The thickness of a film with (110) faces required for the minimum direct gap of AgGaS2 (I-42d) to reach 2.750 eV, within a tolerance of 0.060 eV, is located by a series of HSE06@PBE runs in GPAW 26.7.0. All calculations were carried out on structures previously relaxed with PBEsol. Calculations were restricted to 4, 8, 12 and 16 Å.

The search is started at 4 Å, where 3.810 eV is obtained. The value from the first run at an extreme setting was found to be too high, which left settings on one side only. 8 Å was taken next and gave 2.916 eV. The direction is confirmed but the distance is too short, so the next run is placed at 12 Å. It results in 2.747 eV. The tolerance is therefore satisfied, and the search was completed after three runs.